This section records a search among 13 crystals that contain manganese for one with a maximum atomic spin moment of 3.65 μB, with a tolerance of 0.06 μB. Candidates are calculated one after another with r2SCAN using the unnamed code.

The following table lists the volume per atom of the candidates, drawn from calculations carried out earlier.

```
candidate,volume per atom (Å³)
SrMn2BiO6 (I4mm),11.600
Sr2MnMoO6 (Fm-3m),12.454
Mn2FeCo2Ni2Cu (P4mm),11.632
Ba2Mn2Bi2O (P6_3/mmc),29.192
MnCoIrGe (F-43m),12.992
MnSe (rock salt),19.931
Li4MnFe3As4O16 (Pm),11.208
Eu2MnCrSb4 (Imm2),26.385
Mn3CuO4 (Fmmm),11.291
MnWO4 (P2/c),11.437
Mn2ZnO6 (P-31m),9.631
MnGaNiRh (Pmmm),13.025
La2MnNiO6 (R-3),11.545
```

Among crystals that contain manganese, a larger volume per atom has mostly gone with a larger maximum atomic spin moment in earlier results, and the choice of candidates is guided by this.

First, Eu2MnCrSb4 is calculated, giving a maximum atomic spin moment of 6.81 μB. This is too high, so the next candidate has a smaller volume per atom: Mn2ZnO6, with 9.631 Å³. It gives 2.35 μB. Joining the last two results by a straight line gives a volume per atom of about 14.514 Å³ for the target. MnGaNiRh, with 13.025 Å³, is the closest of those remaining and gives 3.92 μB. A linear estimate based on the last two results puts the required volume per atom at about 12.441 Å³. The nearest candidate left is Sr2MnMoO6, with 12.454 Å³, and the calculation gives 3.65 μB. The crystal sought has therefore been found, after four runs.